# Biaxial strain in the (11-20) plane as a control on the density of Al3Ga2InN6 (P3m1)

The study seeks the biaxial strain in the (11-20) plane at which Al3Ga2InN6 (P3m1) has a density of 5.123 g/cm³, within 0.008 g/cm³. We run PBEsol in VASP to find it. Runs are available at -2.4, -1.6, -0.8 and 0 % and at no other setting.

At 0 %, the first calculation yields 5.022 g/cm³.

The value so far is too low. Since stretching a crystal usually lowers its density, the search moves to -0.8 %, which gives 5.074 g/cm³.

A straight line through the last two runs reaches the target at about -1.55 %. The nearest available setting, -1.6 %, gives 5.125 g/cm³.

At -1.6 %, we obtain 5.125 g/cm³, within the tolerance of the target, after three runs.